### Finding the pressure that gives InNi2 (P6_3/mmc) a chosen mean nearest-neighbour distance

We want the pressure that brings the mean nearest-neighbour distance of InNi2 (P6_3/mmc) to 2.4957 Å. A deviation of up to 0.0020 Å is accepted. The runs use PET-OMat-S, in UPET. We can only run the calculations at 0, 2, 4 and 6 GPa.

At 0 GPa, the starting point, the value is 2.5296 Å. The result so far is too high. Physics gives a guide here: pressure usually brings the atoms closer together. Following it, we choose 2 GPa and obtain 2.5179 Å. From the last two runs, a linear estimate gives roughly 5.8 GPa. The closest setting we can use is 6 GPa. There the value is 2.4969 Å. That is close enough to 2.4957 Å. The search stops after three runs.